# Selecting from crystals of space group P-6m2 by minimum direct gap

Task: find which of 11 crystals of space group P-6m2 had a minimum direct gap of 2.21 eV, within 0.10 eV. The minimum direct gap was calculated with HSE06 in the unnamed plane-wave code, one candidate at a time. The calculations started from structures already relaxed with PBEsol. The table gives the known mean atomic mass of every candidate.

```
candidate   mean atomic mass (u)
ScZn2Te3Cl                    85
Sc5GaN6                       32
Y2Cl3F3                       43
HfGaN2F                       59
Ca2TeSe                       72
Lu2Cl3F3                      64
Y2BeAs2Te                     77
Y2AgAuO4                      68
Sc2Cl3F3                      32
La2BeAs2Te                    94
NaBiS2                        74
```

For crystals of space group P-6m2, earlier results showed mean atomic mass and minimum direct gap moving in opposite directions: where the mean atomic mass was higher, the minimum direct gap was mostly smaller. The candidates were chosen accordingly.

The search began with NaBiS2. Result: 2.50 eV. The last result was above the target. Next was Y2BeAs2Te, chosen for its higher mean atomic mass of 77 u, and it gave 2.20 eV. Its result lay within the tolerance, so this was the crystal looked for. The search ended after two runs.